For LiW2O4 (spinel), which pressure gives a mean nearest-neighbour distance of 1.8160 Å, within 0.0020 Å? Each run is a PET-OMAD-S calculation in UPET. Only the following settings are available: 0, 3, 6 and 9 GPa.

The search begins at 0 GPa, with a result of 1.8567 Å.
Because pressure usually brings the atoms closer together and the current value is too high, the next setting to try is 6 GPa. This yields 1.8287 Å.
Draw a straight line through the last two results. It meets the target at roughly 8.7 GPa. Next run: 9 GPa, giving 1.8171 Å.
This lies within the tolerance. The search ends.

The following table gives each run in the order it was made.

| pressure (GPa) | mean nearest-neighbour distance (Å) |
|---|---|
| 0 | 1.8567 |
| 6 | 1.8287 |
| 9 | 1.8171 |